This search looks for a crystal with a band gap of 0.84 eV, within 0.07 eV, among 8 crystals of four elements. Each candidate is calculated separately with sX-LDA as implemented in VASP. Structural relaxation preceded the calculations and was carried out with PBEsol. The following table lists the mean atomic mass, already known, for each candidate.

| candidate | structure | mean atomic mass (u) |
|---|---|---|
| Al2GaSb2P | Imm2 | 66.4 |
| Al2GaAs2P | Imm2 | 50.8 |
| Hg4Te2SeS | Cm | 146.1 |
| AlGaAsP | Pmm2 | 50.7 |
| Pb4Te2SeS | Cm | 149.4 |
| ZnCu2SiS4 | I-4 | 43.6 |
| Zn4Te2SeS | Cm | 78.5 |
| Al2GaBi2P | Imm2 | 95.4 |

Within crystals of four elements, earlier results associate a higher mean atomic mass mostly with a smaller band gap, which guides the choice.

1. For the first candidate, ZnCu2SiS4, the band gap comes out as 3.06 eV.
2. This is above the target, so a crystal with a higher mean atomic mass is taken next: Hg4Te2SeS, with a mean atomic mass of 146.1 u. It gives 0.00 eV.
3. With the value too low, the next choice is Al2GaBi2P, whose mean atomic mass of 95.4 u is lower. The calculation gives 0.00 eV.
4. This is below the target, so a crystal with a lower mean atomic mass is taken next: Al2GaSb2P, with a mean atomic mass of 66.4 u. It gives 0.81 eV.

This meets the target within the tolerance, and the crystal sought is thus identified.